Finding a crystal with a chosen band gap among crystals of space group P-3m1

Which of 11 crystals of space group P-3m1 had a band gap of 3.23 eV, within 0.20 eV? To find out, we calculated the band gap of one candidate at a time, using HSE06 in VASP. The structures used here came from an earlier relaxation with PBE+D3(BJ).

Before starting, we collected the known mean atomic mass of each candidate in a table.

| candidate | mean atomic mass (u) |
|---|---|
| AlBAs2 | 47 |
| YAl2N3 | 31 |
| TiSn2Te6 | 117 |
| PtAs2 | 115 |
| GeSn3Se6S2 | 81 |
| NbSeS | 68 |
| ZrSb2H2O6 | 39 |
| CdH2O2 | 29 |
| ZrP2H2O6 | 23 |
| HfSb2H2O6 | 47 |
| GaTlTeSe | 120 |

Our choice was guided by earlier results for crystals of space group P-3m1. In those, a higher mean atomic mass had mostly come with a smaller band gap.

As the first candidate we took YAl2N3. The result was 2.60 eV. Since the value was too low, the next candidate needed a lower mean atomic mass. We took ZrP2H2O6 (23 u), which gave 6.08 eV. A straight line through the last two results gave about 30 u for the mean atomic mass we needed. The closest candidate still available was CdH2O2, at 29 u, and it gave 3.31 eV. This was the crystal we had been looking for, so the search stopped here.